Which of 10 crystals that contain cadmium reaches a band gap of 1.199 eV? A deviation of up to 0.090 eV is accepted. The candidates are calculated one after the other, using HSE06 in VASP. The geometries come from a prior relaxation with r2SCAN.

The table lists the known mean atomic mass of each candidate.

| candidate | structure | mean atomic mass (u) |
|---|---|---|
| CdAg2SnTe2Se2 | Fmm2 | 107.50 |
| AlInCdO4 | Imma | 45.46 |
| Zn2CdTe3 | P3m1 | 104.33 |
| ZnCd3O4 | Cmmm | 58.33 |
| CdHgSnSe3 | P3m1 | 111.44 |
| ZnCdW2Se8 | P2 | 98.10 |
| Mg3CdO4 | Pm-3m | 31.17 |
| ZnCd4Te4Se | R3m | 110.44 |
| Mg2CdN2 | P-3m1 | 37.81 |
| CdSiP2 | P-4m2 | 50.61 |

Earlier results for crystals that contain cadmium show a trend. Those with a higher mean atomic mass mostly have a smaller band gap. This guides the choice of candidates.

Run 1: ZnCdW2Se8. Result: 0.000 eV. The result falls short. The search moves to a lower mean atomic mass. The candidate is ZnCd3O4, at 58.33 u. The result is 0.886 eV. By a straight line through the last two points, the target needs a mean atomic mass of about 44.28 u. Of the remaining crystals, AlInCdO4 is closest with 45.46 u. It yields 3.038 eV. The target should lie near a mean atomic mass of 56.46 u, by a straight line through the last two results. CdSiP2 has 50.61 u, the nearest value left. The calculation gives 1.212 eV. This is the crystal looked for. The search concludes.